We search 14 crystals that contain scandium for an effective hole mass of 0.489 mₑ within 0.050 mₑ, running PBEsol in VASP 6.6.1 for one candidate after another. The table lists the band gap of each candidate, taken from earlier calculations.

<table>
<tr><th>candidate</th><th>structure</th><th>band gap (eV)</th></tr>
<tr><td>LaScNb2O8</td><td>I-4</td><td>3.5</td></tr>
<tr><td>Sc2AlGaS6</td><td>R3</td><td>1.5</td></tr>
<tr><td>Sc4AlBN6</td><td>P3m1</td><td>1.6</td></tr>
<tr><td>Sc5AlIn2N8</td><td>P2</td><td>1.3</td></tr>
<tr><td>LaScO3</td><td>R32</td><td>3.7</td></tr>
<tr><td>Sc2AlInO6</td><td>P-6m2</td><td>2.5</td></tr>
<tr><td>YSc3Al4In4N12</td><td>P3m1</td><td>1.6</td></tr>
<tr><td>LaSc2GaO6</td><td>R3</td><td>4.3</td></tr>
<tr><td>Sc2Al3In2N7</td><td>Cm</td><td>2.3</td></tr>
<tr><td>YScAl2O6</td><td>Imm2</td><td>3.8</td></tr>
<tr><td>Sc6AlInN8</td><td>P2</td><td>0.6</td></tr>
<tr><td>Sc3AlGa4P8</td><td>Fmm2</td><td>1.0</td></tr>
<tr><td>LuScInN3</td><td>Imm2</td><td>1.0</td></tr>
<tr><td>LuScO3</td><td>R-3c</td><td>2.9</td></tr>
</table>

Previous results for crystals that contain scandium show band gap and effective hole mass rising together in most cases, with a larger band gap usually paired with a larger effective hole mass. This guides the selection. For LaScO3, the first candidate, the calculated effective hole mass is 1.429 mₑ. That is too high, so a crystal with a smaller band gap comes next: Sc4AlBN6, with a band gap of 1.6 eV. It gives 2.322 mₑ. For Sc4AlBN6, the result moved the wrong way. The band gap is evidently not the only factor. Since the value is too high, we choose Sc6AlInN8, whose band gap is smaller at 0.6 eV. The result is 0.453 mₑ. It is the crystal that was looked for, found after three runs.